At which strain along [110] under uniaxial stress does the volume per atom of InCuSe2 (I-42d) reach 25.43 Å³ within 0.01 Å³? Determined by calculations with PET-OMat-S in UPET 0.3.1. Calculations can be run at 0, +0.8, +1.6 and +2.4 % and at no other settings.

First run at 0 % gives 25.36 Å³.

Current value: too low. Because stretching a crystal usually gives it more volume, the search moves to +0.8 % and obtains 25.43 Å³.

That matches 25.43 Å³ within tolerance, and the search stops here, after two runs.